Looking for the biaxial strain in the (001) plane that gives Ti3Sn (Cu3Au type) the wanted strain normal to the plane

We want the strain normal to the plane of Ti3Sn (Cu3Au type) at -3.26 %, within 0.30 %, and need the biaxial strain in the (001) plane that gets us there. Method: PBEsol, program: the unnamed code. The available settings are limited to -1.6, -0.8, +0.8 and +1.6 %, and the answer must be sought among these.

We started at +0.8 % and got -1.48 %.

With the value too high and knowing that a crystal that is stretched in a plane usually gets thinner across it, we step over to +1.6 %. That run gives -3.05 %.

That meets the target: +1.6 % gives -3.05 %, after two runs.